### Finding a crystal with a required Young's modulus among crystals that contain carbon

We wish to identify which of 10 crystals that contain carbon comes within 20 GPa of a Young's modulus of 155 GPa. Each candidate is calculated separately in the unnamed plane-wave code with PBEsol. For each candidate, the formation energy is known from earlier calculations and is shown below.

```
candidate	formation energy (eV/atom)
V3CN2 (Immm)	-0.97
VMoC (I-4m2)	-0.26
Ge2Sn3C (P3m1)	0.49
GaMo2C (R3m)	-0.19
HfTa3C4 (Pmmm)	-0.78
Si4SnC (P1)	0.20
B3PC6N2 (P1)	0.01
Hf2GaC (P6_3/mmc)	-0.81
SnC (wurtzite)	0.75
HfTi2CN2 (I4mm)	-1.60
```

For crystals that contain carbon, earlier results suggest a simple rule: where the formation energy is higher, the Young's modulus is mostly lower. We let this rule guide the search. The first candidate is VMoC, with a calculated Young's modulus of 333 GPa. This is too high, so we next choose a crystal with a higher formation energy: Ge2Sn3C, whose formation energy is 0.49 eV/atom. It gives 85 GPa. If we draw a straight line through the last two results, we expect the target near a formation energy of 0.28 eV/atom. The closest remaining crystal is Si4SnC (0.20 eV/atom), which yields 157 GPa. This crystal meets the target within the tolerance, which concludes the search.